Which pressure gives InSiPb (P6_3/mmc) a lattice parameter c of 6.29 Å, within 0.01 Å? Runs with SCAN in VASP are used to find it. Runs are available only at 0, 0.5, 1 and 1.5 GPa.

The first run, at 1 GPa, gives 6.27 Å.
The last result was too low. The next setting was chosen on the side indicated by a known effect. That effect is that pressure usually shortens the lattice parameters. With 0.5 GPa, the value is 6.29 Å.
This value lies close enough to the target of 6.29 Å. The search is complete.